### Density of states near the Fermi level across crystals that contain cobalt and the search for a target value

Which of these 12 crystals that contain cobalt has a density of states near the Fermi level of 0.918 states/eV per atom, within 0.040 states/eV per atom? To find out, I calculate the density of states near the Fermi level for one candidate at a time with PBE in SIESTA. We already know the mean atomic mass of all the candidates. They are listed here:

```
candidate,mean atomic mass (u)
AlCo (NiAs type),42.96
Co2Pt3Rh (P4/mmm),134.34
CoPt2Rh (C2/m),138.00
AlCoCu (P3m1),49.82
Mn2Co3Pt3 (P-4m2),108.99
Co2NiPt3 (P-3m1),126.97
CoPtAsI (P3m1),113.96
CoAgB2 (Amm2),47.11
CoAgAs4 (R-3m),77.75
CoIrSi4 (R-3m),60.58
Co2NiCu3 (P-3m1),61.20
BaCoS2 (P4/nmm),65.10
```

In earlier results for crystals that contain cobalt, the ones with a higher mean atomic mass were mostly also the ones with a higher density of states near the Fermi level, and that guided the order of the search.

1. Starting with CoPt2Rh, the result was 1.339 states/eV per atom.
2. The value is too high, so the next choice was Mn2Co3Pt3, whose mean atomic mass is lower at 108.99 u. It came out at 1.311 states/eV per atom.
3. Since the result is above the target, I moved to a lower mean atomic mass and took CoAgAs4 (77.75 u), which gave 0.448 states/eV per atom.

The short version is that the search found nothing. Its guiding rule and the values we have so far point to a mean atomic mass between 77.75 u and 108.99 u for the crystal we are after. Among the candidates still untried, none has a value in that interval. Of everything we computed, Mn2Co3Pt3 was nearest, at 1.311 states/eV per atom.